## Finding the strain along [010] under uniaxial stress at which Cu2Ag10Sn3Sb (Pm) reaches a given uniaxial stress

Using PBEsol in the unnamed code, we search for the strain along [010] under uniaxial stress at which the uniaxial stress of Cu2Ag10Sn3Sb (Pm) lies within 0.1 GPa of 1.2 GPa. Runs are available only at -1.6, -0.8, +0.8 and +1.6 %, and no intermediate settings may be used.

A first calculation at +0.8 % yields 0.7 GPa.

So far the value is too low. Since more stretching needs more tensile stress, the next setting should lie on the side that corrects this, and we therefore try +1.6 %, which gives 1.3 GPa. This is within the tolerance of the target, so the search ends here.